The aim is the biaxial strain in the (11-20) plane giving Zn7CdTe2S6 (P3m1) a mean nearest-neighbour distance of 2.407 Å, within 0.001 Å, found by Stillinger-Weber calculations in LAMMPS 22 Jul 2025. The computed data cover only the settings 0, +0.5, +1 and +1.5 %.

A first calculation at +0.5 % yields 2.403 Å. It is known that stretching a crystal usually moves its atoms apart. As the value obtained so far is too low, +1.5 % is chosen next and yields 2.413 Å. A straight line through the last two runs reaches the target at about +0.90 %, and the nearest available setting, +1 %, gives 2.407 Å. As this lies within the tolerance, no further runs are needed. The search took three runs.

All runs are summarized below in the order in which they were carried out.

```
strain (%)	mean nearest-neighbour distance (Å)
0.5	2.403
1.5	2.413
1	2.407
```